Which of 10 point defects in crystals that contain lithium has a change in volume per atom of -0.883 %, within 0.200 %? We calculate the change in volume per atom one candidate at a time with PBE in SIESTA 5.4.2.

Previously calculated distances to the site's neighbours of the candidates are given below.

```
candidate	crystal structure	defect	mean distance to neighbours (Å)
Li6CoCl8	Fm-3m	Zn-doped, cell of 30 atoms	2.4935
LiAg3	P6_3/mmc	25% Cu	2.8573
Li	R-3m	Cd-doped, cell of 48 atoms	2.9719
LiZn3SbO6	R-3c	Cd-doped, cell of 44 atoms	2.3605
LiMg2	P-3m1	Ag-doped, cell of 24 atoms	3.1071
Li2NbBiO6	R-3	16.7% P	2.4302
Li4Ga2PdPt	R3m	Si-doped, cell of 32 atoms	2.5573
RbLi2H3	P-3m1	25% Mg	2.2321
Li3ClO	Pm-3m	Se-doped, cell of 40 atoms	2.7538
Li2PtH4	I4/mmm	Ag-doped, cell of 28 atoms	1.7277
```

Guided by earlier results, in which point defects in crystals that contain lithium with a larger distance to the site's neighbours mostly show a smaller change in volume per atom, the search proceeds accordingly.

First, Cd-doped LiZn3SbO6 is calculated: 2.800 %. The result exceeds the target. Next is Zn-doped Li6CoCl8, with a larger distance to the site's neighbours of 2.4935 Å, which yields -0.164 %. From a straight line through the last two points, the target lies at a distance to the site's neighbours near 2.5258 Å. We calculate Si-doped Li4Ga2PdPt (2.5573 Å) and obtain -1.017 %. The search stops here: this is the crystal sought.